Which of 11 crystals that contain cadmium reaches a density of 7.20 g/cm³, within 0.10 g/cm³? We compute candidates one by one using r2SCAN in VASP.

Known beforehand for all candidates, the mean atomic mass is:

```
candidate    structure  mean atomic mass (u)
ZnCd9Hg2S12         Cm                  77.6
CdZnS2          P6_3mc                  60.5
Mg6CdHgF16        C2/m                  31.8
Zn2Cd3Te4Se      I-4m2                 105.7
Li3MgCd4         P-4m2                  61.8
Cd4TeSe2S         Pmmm                  95.9
Cd4PbTe5          C2/m                 129.5
Cd5Te3SeS           Pm                 105.6
ZnCdO2            Cmmm                  52.4
InCdAgSe3           Cc                  95.3
CdBr2         fluorite                  90.7
```

For crystals that contain cadmium, earlier results link a higher mean atomic mass to a higher density in most cases. That guides which candidate comes next.

Starting candidate Li3MgCd4. Result: 5.44 g/cm³. Since the value is too low, we try Cd5Te3SeS, which has a higher mean atomic mass (105.6 u). Result: 5.50 g/cm³. We need a higher value and turn to Cd4PbTe5, with a higher mean atomic mass of 129.5 u. It returns 7.33 g/cm³. That is too high, so we move to a crystal with a lower mean atomic mass: Zn2Cd3Te4Se, at 105.7 u. It gives 5.63 g/cm³. The search stops here after four runs. The results so far and the search rule put the wanted mean atomic mass between 105.7 u and 129.5 u, but none of the untried candidates falls in that range. The closest result is 7.33 g/cm³ for Cd4PbTe5.